Calculations with MACE-MPA-0+D3(BJ) in MACE 0.3.16 were used to find at which biaxial strain in the (10-10) plane the volume per atom of CdZnS2 (P6_3mc) came to 21.8 Å³, within 0.1 Å³. The settings open to the runs were limited to -2, -1, 0, +1 and +2 %.

At -1 %, the first result was 22.1 Å³. At this point the result was too high. It is known that stretching a crystal usually gives it more volume, so the search moved to -2 %. This gave 21.8 Å³. The result matched the target of 21.8 Å³ within the tolerance, and no further runs were made.